Screening crystals with the antifluorite structure by minimum direct gap

The question was which of 8 crystals with the antifluorite structure has a minimum direct gap of 3.39 eV, within 0.04 eV. The minimum direct gap had to be calculated with G0W0@LDA in ABINIT for one candidate at a time. All structures had first been relaxed with PBE, and the calculations were made on those.

The table below lists the mean atomic mass of each candidate, which was known beforehand:

```
candidate  mean atomic mass (u)
Na2O                         21
Rb2S                         68
K2Te                         69
Cs2Te                       131
Li2S                         15
Na2Te                        58
Na2S                         26
Li2Te                        47
```

Earlier results for crystals with the antifluorite structure show that those with a higher mean atomic mass mostly have a smaller minimum direct gap. I used this to guide the choice of candidates. The first candidate was Li2Te, for which the minimum direct gap came out as 4.48 eV. As the value was too high, I moved to K2Te, whose mean atomic mass of 69 u is higher. It gave 3.52 eV. To bring the value down, the next crystal needed a higher mean atomic mass. I took Cs2Te, with 131 u, and the result was 3.41 eV. This is the crystal I was looking for, so the search ends here.